At which biaxial strain in the (10-10) plane does the density of SiGe (P-6m2) come to 3.83 g/cm³, within 0.01 g/cm³? Calculations with HSE06, carried out in VASP, are used to answer this. The settings for which runs can be made are limited to -1.5, -0.75, 0, +0.75 and +1.5 %. Values between or beyond these cannot be calculated.

Starting at 0 %, the calculation gives 3.93 g/cm³.

It is known that stretching a crystal usually lowers its density. As the value so far is too high, the next setting lies on the side this indicates, and the run at +1.5 % gives 3.83 g/cm³. This lies within the tolerance of the target value, and no further runs are needed.